# Matching a wanted band gap among crystals that contain zinc

Which of 10 crystals that contain zinc has a band gap of 0.7 eV, within 0.1 eV? We calculate the band gap of one candidate at a time with AM05 in Quantum ESPRESSO. The structures come from an earlier relaxation with r2SCAN. We already know the mean atomic mass for all candidates. Here are the values.

```json
[
  {"candidate": "ZnCu2O4 (I4_1/a)", "mean atomic mass (u)": 36.64},
  {"candidate": "MgZnCd2Te4 (Pm)", "mean atomic mass (u)": 103.11},
  {"candidate": "ZnGa2GeO6 (P-6m2)", "mean atomic mass (u)": 37.34},
  {"candidate": "MgZn3F8 (Immm)", "mean atomic mass (u)": 31.04},
  {"candidate": "TaZn2N3 (Cmc2_1)", "mean atomic mass (u)": 58.96},
  {"candidate": "ZnAu2SiS4 (I-42m)", "mean atomic mass (u)": 76.96},
  {"candidate": "Zn2CuPd (P4/mmm)", "mean atomic mass (u)": 75.18},
  {"candidate": "Mg3Ti2ZnSi2O12 (P1)", "mean atomic mass (u)": 24.11},
  {"candidate": "Mg3ZnSi2Ge2O12 (P1)", "mean atomic mass (u)": 26.59},
  {"candidate": "ZnBeTeSe (Pmm2)", "mean atomic mass (u)": 70.24}
]
```

Earlier data on crystals that contain zinc suggest that the mean atomic mass and the band gap move apart: a higher mean atomic mass mostly comes with a smaller band gap. The choice of candidates follows this.

First up is ZnGa2GeO6, yielding 0.0 eV.

Since the value lies below the target, we choose Mg3Ti2ZnSi2O12 for its lower mean atomic mass, 24.11 u. Its result is 3.5 eV.

On a straight line, the target sits at a mean atomic mass around 34.69 u. We pick ZnCu2O4, whose mean atomic mass of 36.64 u comes closest, and obtain 0.7 eV.

The result meets the target of 0.7 eV, so this crystal is the answer.